## Target Young's modulus in crystals that contain indium

The task is to find, among 11 crystals that contain indium, one with a Young's modulus of 83 GPa, within 6 GPa. Candidates are calculated one by one with LDA in VASP.

Below are the candidates with their mean nearest-neighbour distance, taken from earlier calculations.

| candidate | structure | mean nearest-neighbour distance (Å) |
|---|---|---|
| Al2GaInP4 | P3m1 | 2.3710 |
| AlGaIn2Sb3As | Pmm2 | 2.6052 |
| GaIn2P3 | Imm2 | 2.4014 |
| InP | R-3m | 2.3714 |
| Al3InSb4 | P-4m2 | 2.6740 |
| In3AsP2 | P6_3mc | 2.5425 |
| ScGaIn2O6 | R3 | 2.0236 |
| ScAl2InN4 | Pmmm | 2.1396 |
| Al2GaIn3N6 | P31m | 1.9465 |
| GaInCu2O4 | P2/m | 1.8716 |
| AlGaIn2O6 | R3 | 1.9604 |

Among crystals that contain indium, those with a larger mean nearest-neighbour distance mostly have a lower Young's modulus. We use this trend to choose the next candidate. For the first candidate, Al2GaIn3N6, the Young's modulus is 201 GPa. The result is above the target, so we pick a crystal with a larger mean nearest-neighbour distance. This is Al2GaInP4, with 2.3710 Å. It yields 110 GPa. By a linear estimate, the target corresponds to a mean nearest-neighbour distance of about 2.4970 Å. Among those left, In3AsP2 (2.5425 Å) is closest. The calculation gives 82 GPa. Its result lies within the tolerance of the target value, 83 GPa. This crystal is the one sought.